Using Quantum ESPRESSO with PBEsol, we change the thickness of a film with (010) faces for HfTi3N2 (Amm2) until its work function lies within 0.001 eV of 3.651 eV. Calculations are limited to the settings 3.5, 7, 10.4 and 13.9 Å.

The first run, at 3.5 Å, gives 3.821 eV. Since the first run, at an extreme setting, came out too high, the search can only move in one direction. 7 Å is next and yields 3.654 eV. The change helped but was not enough. At 13.9 Å, further along, the result is 3.636 eV. With the target bracketed by 7 Å and 13.9 Å, the next setting is 10.4 Å, which gives 3.651 eV. That meets the target 3.651 eV within the tolerance. Search complete after four runs.